At which biaxial strain in the (001) plane does SiCN2 (Pmn2_1) attain a volume per atom of 9.251 Å³, within a tolerance of 0.020 Å³? Calculations with r2SCAN in the unnamed code are used to answer this. Calculations are available only at the following settings: 0, +1, +2 and +3 %.

A first calculation is carried out at 0 %. It gives 8.929 Å³.

At this stage the result is too low. It is known that stretching a crystal usually gives it more volume. The search therefore moves to +2 %, where the calculated value is 9.148 Å³.

From the last two points, a linear estimate puts the target at roughly +2.9 %. Using +3 %, the nearest available setting, the calculation gives 9.237 Å³.

The deviation from 9.251 Å³ is within the tolerance. The search is therefore complete after three runs.